The aim is to find, among 11 crystals that contain aluminium, a crystal whose formation energy is -0.39 eV/atom within 0.03 eV/atom. We calculate one candidate after another, using PET-OMAD-S in UPET.

The table below gives the volume per atom for each candidate, as obtained in earlier calculations.

| candidate | volume per atom (Å³) |
|---|---|
| Al4CuRu (I422) | 15.07 |
| ScAlInN3 (C2/m) | 10.74 |
| Sc3Al3Ga2N8 (Cmm2) | 12.03 |
| YAl2GaN4 (P-42m) | 12.40 |
| Al3AsP2 (P3m1) | 21.24 |
| Ga3AlN4 (Pm) | 11.15 |
| Nb2AlC (R-3m) | 14.48 |
| BaAlSi (P-6m2) | 26.87 |
| AlInAsP (P3m1) | 24.07 |
| La2AlSi (Amm2) | 26.52 |
| AlGaAsP (R3m) | 21.50 |

Earlier results for crystals that contain aluminium show that those with a larger volume per atom mostly have a higher formation energy, and we use this to guide the choice.

Starting with La2AlSi, we get -0.57 eV/atom. Too low, so we move to a larger volume per atom and try BaAlSi (26.87 Å³). Its result is -0.39 eV/atom. So BaAlSi is the crystal we were looking for, with -0.39 eV/atom, found after two runs.